We have 13 crystals that contain iodine, and we want the one whose entropy at 298 K comes to 42.8 J/(K·mol of atoms), give or take 0.9 J/(K·mol of atoms). Each candidate gets its own PET-OMAD-S calculation in UPET.

Here is the mean atomic mass of each candidate, known before the search starts.

```
candidate	structure	mean atomic mass (u)
RbI	rock salt	106.2
Cu3AgI4	P-43m	100.8
BaHI	P4/nmm	88.4
Na4IBr3	Pm-3m	57.3
K2IBr	P4/mmm	71.2
Cu2HgI4	P-42m	119.3
TlI	rock salt	165.6
K4ICl3	Pm-3m	48.7
BaICl	P4/nmm	99.9
CuI	zinc blende	95.2
Ba2CuIO2	R-3m	82.9
Ag2HgI4	P-42m	132.0
Sr2PI	R-3m	83.3
```

Earlier results for crystals that contain iodine show that those with a higher mean atomic mass mostly have a higher entropy at 298 K, and we use this to guide the choice.

We start with Cu3AgI4, and its entropy at 298 K comes out as 47.2 J/(K·mol of atoms). The result exceeds the target, so a lower mean atomic mass is needed. Sr2PI has 83.3 u and gives 42.6 J/(K·mol of atoms). This result is close enough to 42.8 J/(K·mol of atoms), which makes it the crystal we were after.